# CdBr2 (single layer): solving for the biaxial strain in its plane at a wanted electron affinity

Target: electron affinity of CdBr2 (single layer) equal to 4.165 eV within 0.009 eV, varying biaxial strain in its plane. Method PBE, code GPAW. There are no runs outside -0.75, 0, +0.75 and +1.5 %, so intermediate settings cannot be checked.

First run, at 0 %: 4.053 eV. Below the target, and one run cannot tell which way to move. At +1.5 %: 4.171 eV. This meets the target within the tolerance. Total: two runs.